In search of the right biaxial strain in the (001) plane: the minimum optical phonon frequency of BiBrO (P4/nmm)

Calculations with PBE+D3(BJ), performed in VASP, are used to locate the biaxial strain in the (001) plane at which BiBrO (P4/nmm) has a minimum optical phonon frequency of 46.5 cm⁻¹, within 0.9 cm⁻¹. Within this study, a crystal can be computed at 0, +0.8, +1.6 and +2.4 % only.

At +0.8 %, the starting point, the calculation returns 59.1 cm⁻¹. Too high, then, though one run cannot tell which way to adjust. A second run at +1.6 % produces 53.2 cm⁻¹. On a linear estimate from the last two runs, the target lies near +2.51 %. The nearest setting on offer is +2.4 %, with a result of 46.5 cm⁻¹. With this result inside the tolerance, the search is complete after three runs.